## Selection by lattice parameter a from crystals of space group Pm-3m that contain silicon

Target: lattice parameter a of 5.703 Å (tolerance 0.020 Å). Candidates: 10 crystals of space group Pm-3m that contain silicon. Method: SevenNet-0, SevenNet 0.13.0, one candidate per run. Mean atomic mass of the candidates, known in advance:

```
candidate  mean atomic mass (u)
NiPd3Si8                     50
Ba3SiS                       94
CoNi3Si8                     38
Ba3SiO                       91
Co3NiSi8                     38
NiRu3Si8                     49
Fe13Si3                      51
Pd3RuSi8                     54
TiPd3Si8                     49
Pd3PtSi8                     62
```

Trend used for selection, valid for crystals of space group Pm-3m that contain silicon: a higher mean atomic mass usually goes with a larger lattice parameter a, according to earlier results.

The first candidate is Pd3RuSi8. Its lattice parameter a is 5.769 Å.

The value is too high. NiRu3Si8, whose mean atomic mass is lower at 49 u, is calculated next and gives 5.621 Å.

Linear estimate from the last two results: mean atomic mass ≈ 52 u. Nearest remaining candidate: Fe13Si3 (51 u), result 5.643 Å.

Status: no match. Expected mean atomic mass range, from the results so far and the search rule: 51 u to 54 u. Untried candidates in that range: none. Closest result: Fe13Si3, with 5.643 Å.